This entry documents a search for the share of Ir replaced by Pt at which Al4Ir3 (C2/m) attains a mean nearest-neighbour distance of 2.524 Å (tolerance 0.002 Å), using PBE in the unnamed code. Results exist for the settings 0, 33.3, 66.7 and 100 % only. Intermediate settings were not computed.

At 0 %, the initial calculation yields 2.529 Å.
The search began at the end of the range of settings. That result exceeded the target, which leaves settings in only one direction. Accordingly, 66.7 % followed, with a result of 2.511 Å.
On a straight line through the last two results, the target lies at approximately 19 %. At 33.3 %, the closest available setting, the value is 2.521 Å.
Between the adjacent settings 0 % and 33.3 % the result passes 2.524 Å, but neither setting gives a value within the tolerance. The best available is 33.3 %, which gives 2.521 Å. Interpolating linearly between the two suggests that the target would be reached near 21 %.